Tuning the density of CuAsBr4 (C2/m) by pressure

At which pressure does the density of CuAsBr4 (C2/m) reach 5.11 g/cm³, within 0.02 g/cm³? We answer this with calculations using PBE+D3(BJ) in the unnamed plane-wave code. Runs can be done at 0, 0.5, 1 and 1.5 GPa, and at no other setting.

Run 1 is at 0 GPa and gives 4.88 g/cm³.
At this point the result is too low. It is known that pressure raises the density. Applying this, the next setting is 1 GPa, and the run gives 5.12 g/cm³.
This is within the tolerance, so the search ends.
If we interpolate between the runs, the setting for exactly 5.11 g/cm³ is about 0.958 GPa.